This section determines the biaxial strain in the (0001) plane at which LiNbO2 (P6_3/mmc) attains a minimum direct gap of 1.632 eV, with a tolerance of 0.005 eV. All runs use PBE in Elk. Only the settings -0.5, 0, +0.5 and +1 % can be computed.

Starting at -0.5 %, we obtain 1.669 eV. The opening run sat at one end of the range of settings. Its value is too high. This leaves only the settings on one side. The search continues with 0 %, which yields 1.635 eV. The tolerance is satisfied. The search therefore ends.